At which isotropic strain does the pressure of CuI (zinc blende) come to 0.99 GPa? The tolerance is 0.30 GPa. Runs are done with LDA in the unnamed plane-wave code. The choice is limited to -1.5, -0.5, +1.5, +2 and +2.5 %. Runs at other settings are not possible.

The first run is at +2 %. It gives -2.89 GPa. The value so far is too low. It is known that compressing the lattice raises the pressure. So the next setting is +1.5 %. It gives -2.26 GPa. A straight line through the last two runs reaches the target at about -1.08 %. The nearest available setting is -1.5 %. It gives 2.89 GPa. Drawing a straight line through the two latest runs points to about -0.39 %. So the next run is at -0.5 %, which gives 0.89 GPa. The value is within the tolerance. The target was 0.99 GPa. Runs made: four runs.

Here are the runs, in the order in which they were done.

| strain (%) | pressure (GPa) |
|---|---|
| 2 | -2.89 |
| 1.5 | -2.26 |
| -1.5 | 2.89 |
| -0.5 | 0.89 |